Which of the 13 crystals of space group Pm has a Debye temperature within 10.00 K of 298.22 K? I calculated the candidates in turn with PET-MAD-S 1.6, using UPET.

From earlier calculations, the mean nearest-neighbour distance is already available for all candidates:

| candidate | mean nearest-neighbour distance (Å) |
|---|---|
| Sc6AlIn3N10 | 2.21 |
| ZrHfCN | 2.28 |
| PdPt3Si2Ge2 | 2.45 |
| InCuAgSn | 2.72 |
| Ru3Mo3P2 | 2.43 |
| ScAlGa2N4 | 1.93 |
| Al5InSb5As | 2.62 |
| Al5Ga2InSb2As6 | 2.49 |
| HfTi7Si8 | 2.48 |
| Al5InSb2As4 | 2.52 |
| TiW3Ge8 | 2.60 |
| Al2Ga2SbAsP2 | 2.42 |
| Al2In2SbAs3 | 2.54 |

For crystals of space group Pm, previous results indicate that the mean nearest-neighbour distance and the Debye temperature tend to move in opposite directions: where the mean nearest-neighbour distance is larger, the Debye temperature is mostly lower. This informs the order of candidates.

Starting with Al5Ga2InSb2As6, the result is 314.08 K. The value is too high. Moving to a larger mean nearest-neighbour distance, the next candidate was Al5InSb2As4, with 2.52 Å, and it gave 307.49 K. This is the crystal in question, and the search ends after two runs.